Among 8 crystals of space group P-3m1 that contain nitrogen, we seek a maximum zone-centre phonon frequency without LO shift of 547.5 cm⁻¹, allowing a deviation of 8.0 cm⁻¹. Calculations with PBE in VASP 6.6.1 proceed one candidate at a time.

Earlier calculations give the volume per atom of each candidate, as the following table lists.

```
candidate,volume per atom (Å³)
LaIn2N3,14.81
Sc2AlN3,10.51
Ti2NbN3,10.00
Sc2InN3,12.03
Sc2BN3,9.50
SrMg2N2,14.68
Sc2GaN3,10.94
HfTaN2,11.49
```

The choice of the next candidate follows a trend seen in earlier results for crystals of space group P-3m1 that contain nitrogen: a larger volume per atom mostly comes with a lower maximum zone-centre phonon frequency without LO shift.

The first candidate is Sc2BN3, and its maximum zone-centre phonon frequency without LO shift comes out as 730.9 cm⁻¹.

This result is too high, so we turn to a crystal with a larger volume per atom: SrMg2N2, whose volume per atom is 14.68 Å³. It gives 475.9 cm⁻¹.

The value lies below the target. We therefore choose Sc2InN3, with a smaller volume per atom of 12.03 Å³, and obtain 600.8 cm⁻¹.

This search does not reach its target of 547.5 cm⁻¹. After three runs, the results and the guiding rule confine the volume per atom of the wanted crystal to values between 12.03 Å³ and 14.68 Å³, a range that no untried candidate occupies. The value nearest to it is 600.8 cm⁻¹, obtained for Sc2InN3.